We want to know the strain along [010] under uniaxial stress at which AlGaIn2S5O (Cm) has a band gap of 0.417 eV, to within 0.010 eV. The runs below were done with PBEsol in VASP. Results can be looked up for the settings -3.6, -2.4, -1.2 and 0 %, but not for any intermediate setting.

A first calculation at 0 % yields 0.677 eV.

The first run was made at an extreme setting, and the result was above the target. Only one side of the range is left to try. With -2.4 % the value is 0.514 eV.

The last two runs, joined by a straight line, point to about -3.8 %. The nearest available setting is -3.6 %. It gives 0.416 eV.

This is within the tolerance, so the search stops here.